**Selecting from crystals of three elements by maximum zone-centre phonon frequency without LO shift**

This search looks through 14 crystals of three elements for a maximum zone-centre phonon frequency without LO shift of 427.2 cm⁻¹, within 20.0 cm⁻¹. I ran PET-OMat-S calculations in UPET for one candidate after another. The table below gives the bulk modulus of each candidate, taken from earlier calculations.

```
candidate  structure  bulk modulus (GPa)
LaNdH6          R-3m               78.58
Ti3WSi4           Pm              163.58
ZnSn3S4        Pm-3m               55.98
LiGaS2         I-42d               43.97
Al2Cu3Ag3       Pmm2              109.17
TaCrP8            C2              114.91
Al3AuRu2      P4/mmm              166.32
Cd5Te4Se         R3m               36.05
Sc2AlN3         C2/c              208.78
GeSn3C2           Pm               77.22
In2Ag3Bi2       C2/m               50.50
Co6AsP            C2              184.31
Mn2AlP          P2_1              127.88
HfSnC2          P3m1              136.74
```

I guide the choice by a trend seen in earlier results for crystals of three elements: those with a higher bulk modulus mostly have a higher maximum zone-centre phonon frequency without LO shift.

1. Starting candidate: ZnSn3S4, result 126.2 cm⁻¹.
2. Since the value falls short of the target, I took Mn2AlP, whose bulk modulus is higher at 127.88 GPa. The result was 427.4 cm⁻¹.

With this result inside the tolerance, I have found the crystal, after two runs.